Locating the share of Hf replaced by Ge that yields a desired longitudinal speed of sound for Hf3N2O3 (Cmcm)

At which share of Hf replaced by Ge does the longitudinal speed of sound of Hf3N2O3 (Cmcm) reach 6.22 km/s, within 0.08 km/s? We answer this with MACE-MPA-0+D3(BJ) calculations in MACE. Calculations are available only at 33.3, 50, 83.3 and 100 %.

The first run, at 100 %, gives 6.91 km/s. The first run used a setting at one end of the available range and gave a value above the target, so only settings on one side remain. The next run, at 83.3 %, gives 6.26 km/s. No further adjustment is required, as this result meets the tolerance.